Here we search for a Young's modulus of 240 GPa, within 7 GPa, among 10 crystals that contain cobalt. Candidates are calculated one at a time with MACE-MPA-0 in MACE. From earlier calculations we already know the volume per atom of every candidate. Here they are:

| candidate | structure | volume per atom (Å³) |
|---|---|---|
| Mn3Ga2Co6Si | I4/mmm | 11.56 |
| Co4IrSi10 | I4/mmm | 13.46 |
| MnCoP | P-62m | 11.21 |
| HfCo6Si3Ge3 | P-6m2 | 12.65 |
| Co3IrSi4 | R3 | 11.47 |
| Nb3Co3Ni5 | Cm | 12.66 |
| CoCu | WC type | 11.44 |
| Fe3CoNi2Sn6 | Cmmm | 17.59 |
| Co3Ru2Si10 | R-3m | 13.82 |
| ZnCoTe2 | P4/mmm | 21.09 |

To choose the next candidate, we use a trend seen in earlier results for crystals that contain cobalt: those with a larger volume per atom mostly have a lower Young's modulus. Starting with Co4IrSi10, we get a Young's modulus of 155 GPa. The result is below the target. We therefore pick a crystal with a smaller volume per atom, MnCoP (11.21 Å³), and get 243 GPa. That is close enough to the target of 240 GPa, so the search ends with this crystal after two runs.